**Choosing the biaxial strain in the (110) plane for BaSr2Ge3O9 (P4/mmm) to reach a set mean nearest-neighbour distance**

The question here is at which biaxial strain in the (110) plane the mean nearest-neighbour distance of BaSr2Ge3O9 (P4/mmm) reaches 2.102 Å, within 0.002 Å. We answer it with rigid-ion Morse calculations in LAMMPS. Only the settings 0, +1.5, +3 and +4.5 % were available for the runs.

A first calculation at 0 % gives a value of 2.078 Å. Because stretching a crystal usually moves its atoms apart, a result that is too low tells us which side of the range to try next. We therefore choose +3 % and obtain 2.099 Å. Going further in the same direction, to +4.5 %, gives 2.107 Å. No available setting meets the tolerance. The neighbouring settings +3 % and +4.5 % give results on either side of the target of 2.102 Å, but neither is close enough. The closer of the two is +3 %, at 2.099 Å. A straight line between the two results reaches the target at about +3.6 %.